**Crystals of the Cu3Au type screened by Fermi velocity**

Among 11 crystals of the Cu3Au type, a crystal with a Fermi velocity of 2.26 ×10⁵ m/s, within 0.20 ×10⁵ m/s, was sought. Candidates were calculated one after another with AM05 in VASP.

The mean atomic mass was already known for every candidate, as listed below.

\begin{tabular}{lr}
\hline
candidate & mean atomic mass (u) \\
\hline
GaNi3 & 61.45 \\
Mn3Ge & 59.36 \\
AlIr3 & 150.91 \\
YPd3 & 102.04 \\
YPt3 & 168.54 \\
YNi3 & 66.25 \\
Au3Pd & 174.33 \\
HfRh3 & 121.81 \\
YPb3 & 177.63 \\
FeNi3 & 57.98 \\
TaCo3 & 89.44 \\
\hline
\end{tabular}

Since earlier results for crystals of the Cu3Au type had mostly paired a higher mean atomic mass with a higher Fermi velocity, this relation was used to pick the next candidate.

HfRh3 was calculated first and gave 4.32 ×10⁵ m/s.

The value lay above the target. YNi3, with a lower mean atomic mass of 66.25 u, was calculated next and gave 2.24 ×10⁵ m/s.

With this result, the crystal that had been sought was found after two runs.